# Screening crystals that contain iron for a target mean nearest-neighbour distance

In this example we search 14 crystals that contain iron for one with a mean nearest-neighbour distance of 1.9598 Å, within 0.0300 Å. Each candidate's mean nearest-neighbour distance is calculated in turn with PBEsol in VASP 6.6.1. For every candidate we already know the mean atomic mass, as shown in the following table.

| candidate | mean atomic mass (u) |
|---|---|
| Fe2NiPt (P2/m) | 91 |
| FeHS2 (Cmcm) | 30 |
| Mn2FeNi4Pd (P-4m2) | 63 |
| FeRuSiP (Pm) | 54 |
| FeCo2Pt (P4/mmm) | 92 |
| Fe3C (Pnma) | 45 |
| FeCo3Ni3Pt (P-4m2) | 75 |
| Fe3Co4Ni5 (Pmm2) | 58 |
| BaFeSn2O6 (P4/mmm) | 53 |
| Fe2Co5Cu3 (P3m1) | 60 |
| SrFeSnBi (I4/mmm) | 118 |
| FeCo2Pt3 (P4/mmm) | 126 |
| CrFeBi2O6 (R3) | 62 |
| Fe3NiP2 (Pmn2_1) | 48 |

A helpful pattern from earlier results on crystals that contain iron is that a higher mean atomic mass usually comes with a larger mean nearest-neighbour distance. We follow it when choosing. First, Fe2Co5Cu3: the calculation gives 2.4394 Å. Since the value is too high, we look for a lower mean atomic mass. Fe3C has 45 u, and its result is 1.9481 Å. That falls within the tolerance, so the search among the crystals is complete.